Which of the crystals of the Cu3Au type has the wanted Debye temperature

Target: a Debye temperature of 96 K, within 10 K. Candidates: 13 crystals of the Cu3Au type. Each is calculated in turn with PET-OMAD-S in UPET. Known values of the volume per atom, from earlier calculations:

```
candidate	volume per atom (Å³)
CuRh3	13.1
Al3Ag	16.3
LaIn3	26.0
Au3As	17.4
InPt3	15.9
AgAu3	16.8
Mg3Hg	20.7
Mg3Bi	23.8
Ag3Sn	18.2
TiIr3	14.1
SnPb3	29.1
TaCo3	11.5
Pd3Ir	14.3
```

Earlier results for crystals of the Cu3Au type show that those with a larger volume per atom mostly have a lower Debye temperature. This guides the choice of candidate.

First: Mg3Bi. Result: 194 K. Above the target. SnPb3 has a larger volume per atom, 29.1 Å³, and gives 102 K. This crystal meets the target of 96 K, and the search ends after two runs.